## Target density of YTaO4 (P-4m2): search over pressure

For YTaO4 (P-4m2), the pressure is varied until the density is 8.214 g/cm³ within 0.020 g/cm³. All runs use PBE in SIESTA. The settings open to calculation are 0, 2.5, 5, 7.5 and 10 GPa, and no others.

At 5 GPa the result is 8.123 g/cm³. The value so far is too low. Since pressure raises the density, the next run uses 7.5 GPa, which gives 8.225 g/cm³. That is close enough to the target, so the search stops here. Between the runs, 8.214 g/cm³ is reached at about 7.23 GPa by interpolation.